The minimum direct gap of Se (P3_221) as a function of strain along [0001] under uniaxial stress

The task is to find the strain along [0001] under uniaxial stress at which Se (P3_221) has a minimum direct gap of 0.63 eV, to within 0.02 eV. The calculations use LDA in Elk. Before the calculations, each structure was relaxed using PBE+D3(BJ). The choice of settings is limited to -2, -1, 0 and +1 %.

Starting at 0 % gives 0.39 eV. Since the value is too low and the direction is unknown, we try +1 %. This gives 0.27 eV. A straight line through the last two points hits the target at about -2.0 %. At -2 %, the closest available, we obtain 0.63 eV. This falls within the tolerance. The search is complete after three runs.